Reaching a target film height in CdCl2 (single layer) by varying the biaxial strain in its plane

Goal: a film height of 2.822 Å for CdCl2 (single layer), within 0.005 Å, by choosing the biaxial strain in its plane. Method: LAK, run in VASP. Runs are available only at -0.8, 0, +0.8 and +1.6 %.

The search starts at -0.8 %, which gives 2.918 Å. The first run used an extreme setting. Its value is too high. Only settings on one side remain. The next run uses +0.8 %. It gives 2.852 Å.

By a linear estimate, the target lies at about +1.53 %. The nearest setting available is +1.6 %, which yields 2.821 Å. The target was 2.822 Å. This result lies within the tolerance, so we stop after three runs.